Screening crystals of four elements for a prescribed elastic constant C12

We search 11 crystals of four elements for an elastic constant C12 of 28.60 GPa, allowing a tolerance of 4.00 GPa. Each candidate is treated individually with MACE at the MACE-MPA-0+D3(BJ) level.

The following table gives the volume per atom of the candidates, taken from previous calculations.

```
candidate,volume per atom (Å³)
GaInSeS (P6_3mc),26.08
MgAl4CdO8 (F-43m),10.08
Li2MgTa2O7 (I4/mmm),11.76
Mg2Zn4Se5S (P3m1),23.36
BeCdSeS (P3m1),20.98
LiMg2AlSe4 (I-42m),24.29
PrSc3B4O12 (R32),11.15
LaTaPb2O6 (R-3),15.62
MgCdSeS (R3m),25.66
YScInN3 (P3m1),12.77
BaSrSO (P4/mmm),24.66
```

The choice of the next candidate is informed by earlier results for crystals of four elements, in which the elastic constant C12 tends to be lower where the volume per atom is larger.

Calculation of the elastic constant C12 of LaTaPb2O6, the first candidate, gives 101.51 GPa.

With the result too high, MgCdSeS is selected for its larger volume per atom (25.66 Å³). Its calculated value is 44.11 GPa.

This result is too high, so a crystal with a larger volume per atom is chosen next: GaInSeS, with a volume per atom of 26.08 Å³. It gives 28.34 GPa.

With this result, the desired crystal has been found after three runs in total.